# Search for a target shear modulus among crystals that contain zinc

From a set of 11 crystals that contain zinc, a crystal with a shear modulus of 32 GPa, within 1 GPa, is to be found. For this, PET-MAD-S 1.6+D3(BJ) calculations in UPET are carried out on one candidate after another. The following table gives, for each candidate, the volume per atom taken from earlier calculations.

| candidate | structure | volume per atom (Å³) |
|---|---|---|
| ZnHg3SeS3 | Pm | 24.79 |
| ZnCd4Te3Se2 | R3m | 30.68 |
| ZnO | P4_2/mnm | 12.18 |
| ZnPbSe2 | R3m | 28.80 |
| MgZn4Se2S3 | R3m | 21.11 |
| Zn3Si2GeN6 | P31m | 10.66 |
| BaZnSbF | P4/nmm | 23.59 |
| ZnCdGeS4 | Imma | 19.87 |
| Zn5TeSeS3 | Imm2 | 21.50 |
| ZnCd2Te3 | Cmc2_1 | 32.16 |
| ZnCd3Br2Cl6 | P3m1 | 24.69 |

The choice of the next candidate is guided by earlier results for crystals that contain zinc, in which a larger volume per atom is mostly accompanied by a lower shear modulus.

The search starts with Zn3Si2GeN6, for which the calculation gives 101 GPa. As the value is too high, a candidate with a larger volume per atom is selected, namely ZnPbSe2, with 28.80 Å³. Its result is 12 GPa. Joining the last two results by a straight line places the target near a volume per atom of 24.72 Å³. Among the candidates left, ZnCd3Br2Cl6 (24.69 Å³) is the closest, and its calculation yields 11 GPa. With ZnCd3Br2Cl6, the search moved away from the target rather than toward it, in contradiction to the rule of thumb. Evidently more than the volume per atom is involved. The search is carried on from here. Since the value falls short of the target, the next candidate should have a smaller volume per atom. The calculation for ZnCdGeS4, whose volume per atom is 19.87 Å³, gives 26 GPa. This is below the target, so a crystal with a smaller volume per atom is taken next. The choice is ZnO, whose volume per atom is 12.18 Å³, and it gives 33 GPa. This lies within the tolerance, and the crystal is accordingly the one being looked for.